We look for the biaxial strain in the (001) plane that gives Pb2SO5 (C2/m) a minimum direct gap of 3.67 eV, to within 0.01 eV. Each run is an r2SCAN calculation in VASP. Each run must use one of the listed settings. These are -1, 0, +1 and +2 %.

We start at 0 %. The result is 3.71 eV. The result is too high. One run says nothing about direction. So -1 % is tried. The result is 3.77 eV. By a straight line through the last two points, the target lies at about +0.7 %. The run at +1 %, the nearest setting, gives 3.65 eV. Between 0 % and +1 % lies the target, 3.67 eV. These two settings are neighbours. Yet neither result is within the tolerance. The nearer one is +1 %, giving 3.65 eV. Drawing a straight line between them, the target is reached at about +0.7 %.